Here I look among 10 films with (110) faces for one with an ionisation energy of 8.197 eV within 0.200 eV, calculating each candidate in turn with LDA in VASP. All structures were first relaxed with HSE06, and I used them as they were.

The table below shows the band gap for every candidate, taken from earlier calculations.

| candidate | crystal structure | film | band gap (eV) |
|---|---|---|---|
| CuBSe2(110) | I-42d | 5.6 Å | 0.99 |
| MgF2(110) | rutile | 16.4 Å | 5.82 |
| Ba2Sn3O8(110) | C2/m | 17.1 Å | 1.99 |
| Sr2MgSb2(110) | Cmc2_1 | 9.2 Å | 0.73 |
| Mg3BN3(110) | P4/mmm | 10.9 Å | 0.49 |
| HfO2(110) | P2_1/c | 10.8 Å | 3.83 |
| Ca2Ge3O8(110) | C2/m | 5.1 Å | 3.15 |
| MgZnSe2(110) | I-42d | 8.2 Å | 2.19 |
| ZrO2(110) | P2_1/c | 10.9 Å | 3.72 |
| CdZnS2(110) | I-42d | 7.9 Å | 1.83 |

I choose using a trend from earlier results for films with (110) faces: where the band gap is larger, the ionisation energy is mostly higher as well.

I begin with Ba2Sn3O8(110) and get an ionisation energy of 5.220 eV. To bring the value up I need a larger band gap, so I calculate HfO2(110) (3.83 eV) and find 6.242 eV. The value is too low, so the next candidate is MgF2(110), with a larger band gap of 5.82 eV. It yields 9.207 eV. Result of the search: none. With the rule I applied and the values obtained in three runs, the wanted band gap should be between 3.83 eV and 5.82 eV. I checked the untried candidates, and none of them has a band gap in that range. The nearest of the computed results belongs to MgF2(110), at 9.207 eV.